# Adjustment of number of layers to set the minimum direct gap of GaS (P6_3/mmc)

Target: a minimum direct gap of 2.65 eV for GaS (P6_3/mmc), to within 0.04 eV. Variable: number of layers. Calculations: PBE+rVV10L, VASP. The crystal structures were relaxed beforehand with PBE+D3(BJ). Calculations are available only at 1, 2, 3 and 4 layers.

At 2 layers, the calculation yields 2.14 eV. Below target, direction unknown. A second run at 4 layers gives 1.81 eV.

That step went the wrong way, so the setting is changed to the other side, 1 layer. Result: 2.66 eV. The deviation from the target 2.65 eV is within the tolerance, so the search stops here.

Complete list of runs, in order of execution:

| layers | minimum direct gap (eV) |
|---|---|
| 2 | 2.14 |
| 4 | 1.81 |
| 1 | 2.66 |